We have 14 crystals that contain potassium. We want one with a band gap of 1.9 eV, give or take 0.2 eV. Each candidate is calculated in turn with PBE in Quantum ESPRESSO. The following table lists the formation energy of the candidates. All values come from earlier calculations.

| candidate | formation energy (eV/atom) |
|---|---|
| KScF4 (I-4m2) | -3.4653 |
| RbKGeF6 (P3m1) | -2.7769 |
| K5AuCO (R3m) | 0.0573 |
| KAgPbN2 (P-4m2) | 0.8596 |
| KLaBr2Cl2 (R3m) | -2.1520 |
| K2Na2Pb2PN3 (Fmm2) | 0.4075 |
| KLiTa2O6 (R3m) | -2.6387 |
| KYMn2O6 (P-6m2) | -1.9483 |
| KNa2Nb3S9 (P3m1) | -0.8963 |
| KNaTaNbO6 (R3) | -2.5674 |
| K2NiF6 (Fm-3m) | -2.2291 |
| KLaCrO4 (I4mm) | -2.3570 |
| K2ZrAl2O6 (R-3m) | -2.5516 |
| K2O (P-3) | -0.9626 |

We know something from earlier results. In crystals that contain potassium, the band gap is mostly smaller when the formation energy is higher. The search uses this.

First candidate: RbKGeF6, with a band gap of 5.8 eV. We are above the target. We pick a crystal with a higher formation energy. That is KNa2Nb3S9, with -0.8963 eV/atom, and it gives 0.5 eV. Drawing a straight line through the last two results gives about -1.3931 eV/atom for the formation energy. Of those left, K2O (-0.9626 eV/atom) is nearest: 1.8 eV. This is the crystal we wanted. No further candidates are needed.